Calculations with PBE in the unnamed plane-wave code were used to determine the biaxial strain in the plane normal to [111] for which Cs2AgBiBr6 (Fm-3m) reaches a shortest interatomic distance of 2.841 Å, within 0.001 Å. The available runs are restricted to -2.5, -1.88, -1.25, -0.63 and 0 %, and intermediate settings were not computed.

We started at 0 %, which gives 2.854 Å. So far the result is too high. Because stretching a crystal usually moves its atoms apart, the search continued with −1.25 % and obtained 2.840 Å. The target, 2.841 Å, is thus reached within the tolerance after two runs, and the search ends. An interpolation between the runs puts the point of exactly 2.841 Å near −1.161 %.